### Locating a target ionisation energy within films that contain sulfur

Using VASP and r2SCAN, the ionisation energy is calculated for candidates from a set of 11 films that contain sulfur, one at a time, until a value within 0.09 eV of 5.02 eV is found. The mean nearest-neighbour distance of each candidate, known from earlier calculations, is listed below.

```
candidate         crystal structure    film  mean nearest-neighbour distance (Å)
Lu2S3(0001)                    R-3c   9.0 Å                               2.6230
Li2S(110)              antifluorite   8.1 Å                               2.3935
SnPb4S5(010)                   Immm   5.8 Å                               2.6347
CsLuS2(11-20)                  R-3m   6.0 Å                               2.8297
AlGaS3(001)                    C2/m  20.3 Å                               2.2699
Mg2SeS(110)                  P4/mmm   8.0 Å                               2.5990
SnPbTeS(100)                   Pmmn   4.4 Å                               2.7247
MgPb3S4(10-10)                 R-3m   5.8 Å                               2.5854
MgCd2S3(100)                 Pmn2_1   4.1 Å                               2.4143
CdHgSeS(11-20)                 P3m1   4.2 Å                               2.4942
Zn2BeSeS2(11-20)               P3m1   7.5 Å                               2.1982
```

For films that contain sulfur, earlier results indicate that mean nearest-neighbour distance and ionisation energy mostly move in opposite directions: a larger mean nearest-neighbour distance goes with a lower ionisation energy. This relation is used to select candidates.

1. Starting with MgPb3S4(10-10), the calculation yields an ionisation energy of 4.86 eV.
2. To raise the result, MgCd2S3(100) is chosen, whose mean nearest-neighbour distance is smaller (2.4143 Å). Its value is 6.48 eV.
3. Since the value exceeds the target, the search moves to a larger mean nearest-neighbour distance. CdHgSeS(11-20), at 2.4942 Å, gives 6.02 eV.

Outcome: no match. Expected range of mean nearest-neighbour distance, derived from the results so far and the search rule: 2.4942 Å to 2.5854 Å. Untried candidates within this range: none. Closest computed value: 4.86 eV, for MgPb3S4(10-10). Runs performed: three runs.